BaZrN2 (P4/nmm): solving for the pressure that yields a given change in volume per atom

Goal of this workflow: a change in volume per atom of -9.843 % (within 0.400 %) for BaZrN2 (P4/nmm), reached by adjusting the pressure. Each run is a PBEsol calculation in the unnamed code. You can choose from 4, 8, 12 and 16 GPa. Other settings cannot be run.

At 4 GPa, the first calculation comes out at -3.391 %.

With the first run at the end of the range already too high, every remaining candidate lies on one side. The workflow picks 8 GPa and obtains -6.273 %.

Drawing a straight line through the last two points puts the target near 13.0 GPa. We run at 12 GPa, the closest setting we can use, and get -8.793 %.

We are getting closer but are not there yet, so we continue to 16 GPa and obtain -11.037 %.

The search ends without a match. The target -9.843 % lies between the results for 12 GPa and 16 GPa, which are neighbouring settings, but neither result is within the tolerance. The closest is 12 GPa, with -8.793 %. A straight line between the two results reaches the target at about 13.9 GPa.